# Tuning the minimum direct gap of CaCdCl4 (single layer) by strain along the line at right angles to a shortest lattice vector under uniaxial stress

For CaCdCl4 (single layer), at which strain along the line at right angles to a shortest lattice vector under uniaxial stress does the minimum direct gap come to 4.066 eV within 0.005 eV? This is settled by RPBE calculations in VASP 6.6.1. Only -3, -1.5, 0, +1.5 and +3 % are on offer as run settings.

Starting at +1.5 %, the result is 4.028 eV.

The value is below the target. With only one point the direction is unknown, so we try +3 %, which gives 3.990 eV.

The last two runs, joined by a straight line, point to roughly 0.0 %. Running at 0 %, the nearest available, gives 4.064 eV.

That is near enough to 4.066 eV. Search finished after three runs.